## Finding the share of Nb replaced by Mo at which NbB2 (P6/mmm) reaches a target volume per atom

At which share of Nb replaced by Mo does the volume per atom of NbB2 (P6/mmm) come to 9.21 Å³, within 0.02 Å³? This was determined from r2SCAN calculations in GPAW 26.7.0. Within this study, runs can be made at 0, 33.3, 66.7 and 100 % and at no other setting.

Our initial setting of 100 % gives 8.74 Å³. 66.7 % was tried next, because the first run, made at the end of the range of settings, gave a value that was too low and left candidates on one side only. It gave 8.93 Å³. Moving further in the same direction, to 33.3 %, yields 9.08 Å³. A straight line through the last two runs reaches the target at about 4 %. The nearest available setting, 0 %, gives 9.22 Å³. This lies within the tolerance, and the search for 9.21 Å³ ended after four runs.